The candidates are 14 crystals that contain zinc. The goal is a maximum zone-centre phonon frequency without LO shift of 233 cm⁻¹, within 20 cm⁻¹. Each candidate is calculated separately with MACE-MPA-0 in MACE. Each candidate has a mean nearest-neighbour distance from earlier calculations. These values are collected in the following table.

| candidate | mean nearest-neighbour distance (Å) |
|---|---|
| ZnHg3Se2S2 (Cm) | 2.515 |
| Mg2ZnCdO4 (R-3m) | 2.173 |
| ZnPb2S3 (P3m1) | 2.582 |
| CdZnS2 (P3m1) | 2.421 |
| ZnGaAu (half-Heusler) | 2.658 |
| Mg6ZnCdSe8 (C2/m) | 2.737 |
| Zn2SeS (P-4m2) | 2.404 |
| CsZn2 (cubic Laves) | 3.389 |
| Mg3Zn3P4 (P-43m) | 2.513 |
| Zn4CdO5 (Imm2) | 2.024 |
| BaLaZn2Ge2 (P-6m2) | 2.822 |
| Mg2ZnCdO4 (P3m1) | 2.012 |
| Zn2SnTe2Se (Cm) | 2.657 |
| ZnSnO3 (R32) | 2.054 |

Earlier results for crystals that contain zinc show that those with a larger mean nearest-neighbour distance mostly have a lower maximum zone-centre phonon frequency without LO shift. This guides the choice of candidates.

The search starts with ZnPb2S3. The result is 273 cm⁻¹.

The value exceeds the target. A crystal with a larger mean nearest-neighbour distance is chosen next: ZnGaAu, at 2.658 Å. It gives 135 cm⁻¹.

The value falls short of the target. A crystal with a smaller mean nearest-neighbour distance is chosen next: Zn2SnTe2Se, at 2.657 Å. It gives 182 cm⁻¹.

The interval for the wanted mean nearest-neighbour distance is now bounded by 2.582 Å and 2.657 Å. This interval follows from the results so far and the search rule. No untried candidate lies inside it, so the search ends here. In total, three runs were made. The nearest value came from ZnPb2S3, at 273 cm⁻¹.